For 12 crystals that contain lithium I look for a Young's modulus of 114.8 GPa, allowing 6.0 GPa. The Young's modulus is calculated in SevenNet 0.13.0 with SevenNet-0, one candidate after another.

I list the formation energy of each candidate as found in earlier calculations.

| candidate | structure | formation energy (eV/atom) |
|---|---|---|
| LiTaO3 | R3c | -2.7481 |
| BaCaLiMgZn2 | Pm | -0.1510 |
| Li2SeC2SN2 | P1 | -0.3652 |
| LiAgO | I4/mmm | -1.0355 |
| LiMgBi | half-Heusler | -0.2366 |
| LiMg | CsCl type | -0.0527 |
| Ca4Li5Al3 | P2/m | -0.1497 |
| Li2Ga2TeS3 | C2 | -0.9127 |
| Li4TaAlO6 | Amm2 | -2.5210 |
| NaLiAl2O4 | C222_1 | -2.6758 |
| Li2TaNbO6 | R-3 | -2.6102 |
| Li2VFeS4 | C2/m | -0.8937 |

I choose candidates with the help of earlier results for crystals that contain lithium: in these, the formation energy and the Young's modulus mostly move in opposite directions, so a higher formation energy points to a lower Young's modulus.

1. Beginning with Ca4Li5Al3, I get 31.7 GPa.
2. The result stays under the target, so the next candidate should have a lower formation energy. For LiAgO, with -1.0355 eV/atom, I get 56.2 GPa.
3. To bring the value up I take Li4TaAlO6, whose formation energy of -2.5210 eV/atom is lower. It yields 112.2 GPa.

So this is the crystal the search was meant to find.